Worked exercise: searching sheets that contain selenium for a given electron affinity

There are 11 candidates, all of them sheets that contain selenium. We want one with an electron affinity of 3.7 eV, accurate to 0.1 eV. The calculations use HSE06@PBE, run in GPAW 26.7.0. The geometries used here come from an earlier relaxation with PBE+D3(BJ).

Earlier calculations give the band gap of each candidate. The table below lists these values.

| candidate | form | band gap (eV) |
|---|---|---|
| Hf3SeS5 | 2 layers | 1.74 |
| BiSb3Te2Se4 | single layer | 1.36 |
| InBi2SbTe3Se3 | 2 layers | 0.74 |
| GaSe | parallel, Se over a hollow | 2.20 |
| HfPtSe4 | 2 layers | 0.98 |
| MoSe2 | 2 layers | 1.60 |
| WMo2Se2S4 | single layer | 2.29 |
| BiSbTeSe2 | single layer | 1.38 |
| Bi4TeSe5 | single layer | 1.42 |
| GaIn2Se3 | single layer | 2.28 |
| ZnCd3Se4 | 3 layers | 1.91 |

Earlier results give us a guide for sheets that contain selenium. In them, the band gap and the electron affinity mostly move in opposite directions. So a larger band gap points to a smaller electron affinity. Step 1: calculate InBi2SbTe3Se3. The result is 4.6 eV. That value is too high. A larger band gap should help, so we try Hf3SeS5 (1.74 eV). The result is 4.8 eV. This is unexpected. The result for Hf3SeS5 is further from the target, although its band gap pointed the other way. Other factors besides the band gap must matter. We carry on. We are above the target. We therefore move to a larger band gap. The candidate WMo2Se2S4 has 2.29 eV and gives 3.5 eV. A straight line through the last two results puts the target at a band gap of about 2.21 eV. Of the remaining crystals, GaSe comes nearest, with 2.20 eV. It gives 3.7 eV. This is within the tolerance. So this crystal is the one we were looking for.